### LuYTa2O8 (C2): finding the biaxial strain in the (001) plane that gives a target minimum direct gap

This study searches for the biaxial strain in the (001) plane that brings the minimum direct gap of LuYTa2O8 (C2) to 4.84 eV, to within 0.01 eV, using r2SCAN calculations in GPAW. Runs can be performed at -2.4, -1.2, 0, +1.2 and +2.4 %, and at no settings in between.

At 0 %, the first calculation gives a value of 4.73 eV. The result falls short of the target, and one run is not enough to tell which way to go. At +2.4 %, the second run yields 4.84 eV. The value of 4.84 eV at +2.4 % satisfies the target of 4.84 eV, and the search is complete after two runs.